The question is at which biaxial strain in the (001) plane the density of Al2Cu (antifluorite) reaches 4.07 g/cm³, within 0.01 g/cm³. We answer it with PBE calculations in SIESTA. Runs exist for -3, -1.5, 0, +1.5 and +3 %. Those are the only settings we can pick from.

The first run, at 0 %, gives 3.99 g/cm³.

The current value is too low. It is known that stretching a crystal usually lowers its density. Following that, the next setting is -1.5 %, with a result of 4.06 g/cm³. This is close enough to the target of 4.07 g/cm³, and we can stop.